Selection of a crystal with a given mean nearest-neighbour distance from crystals of space group R32 that contain tin

For 12 crystals of space group R32 that contain tin, the mean nearest-neighbour distance is computed one by one with PBE using VASP 6.6.1, until a value of 2.663 Å within 0.030 Å is found.

Each candidate is listed with its mean atomic mass, which is known beforehand.

| candidate | mean atomic mass (u) |
|---|---|
| BaAl2SnO6 | 41 |
| Zn5Sn | 74 |
| MgAl2SnO6 | 29 |
| SnO2 | 50 |
| ZrIn2SnO6 | 54 |
| ZnSnO3 | 46 |
| CdSnO3 | 56 |
| SrSc2SnO6 | 39 |
| Al2SnPbO6 | 48 |
| Ba3SiGe2Sn3 | 105 |
| CaRu2SnO6 | 46 |
| SrAl2SnO6 | 36 |

For crystals of space group R32 that contain tin, a larger mean nearest-neighbour distance has mostly been found together with a higher mean atomic mass in earlier results, and candidates are chosen on this basis.

For CaRu2SnO6, the first candidate, a mean nearest-neighbour distance of 2.068 Å is calculated. Too low a value calls for a higher mean atomic mass, and Zn5Sn, with 74 u, is calculated next, yielding 2.681 Å. The crystal looked for is thus identified, its result matching the target of 2.663 Å.